We search 11 crystals that contain tungsten for a volume per atom of 8.8 Å³. The tolerance is 0.5 Å³. Candidates are calculated one after the other with PBE in VASP 6.6.1. The mean atomic mass is known for every candidate. It is listed below.

| candidate | mean atomic mass (u) |
|---|---|
| Sr2WPb3C2 (P-4m2) | 125.59 |
| InW2 (I4/mmm) | 160.83 |
| HfW (WC type) | 181.17 |
| Al2W (P6_422) | 79.27 |
| WB5 (P4/mmm) | 39.65 |
| K3RuW (P4mm) | 80.44 |
| WSi2 (fluorite) | 80.00 |
| W3Ge (ReO3 type) | 156.04 |
| WBrF3 (cubic perovskite) | 64.15 |
| Sc7W (P-3m1) | 62.32 |
| Mg2AuW (P-6m2) | 107.36 |

Among crystals that contain tungsten, those with a higher mean atomic mass mostly have a larger volume per atom, according to earlier results. The search uses this trend.

We start with Mg2AuW. It gives 17.6 Å³. Since the value is too high, we try WBrF3. Its mean atomic mass of 64.15 u is lower. The result is 14.4 Å³. This is too high, so a crystal with a lower mean atomic mass is next: WB5, with 39.65 u. It gives 8.8 Å³. This crystal is the one sought, and the search stops.